PBE calculations in VASP are used to find at which biaxial strain in the (001) plane the band gap of AlGaIn2O6 (Cm) equals 1.236 eV, within 0.020 eV. Calculations can be carried out only at the following settings: 0, +1, +2 and +3 %.

Starting at 0 %, the result is 1.616 eV. With the first run at the end of the available range and its result too high, all remaining candidates lie on one side. +2 % is tried next and gives 1.410 eV. Drawing a straight line through the last two results points to about +3.7 %. At +3 %, the nearest setting available, the result is 1.246 eV. This is within the tolerance of the target, and the search ends.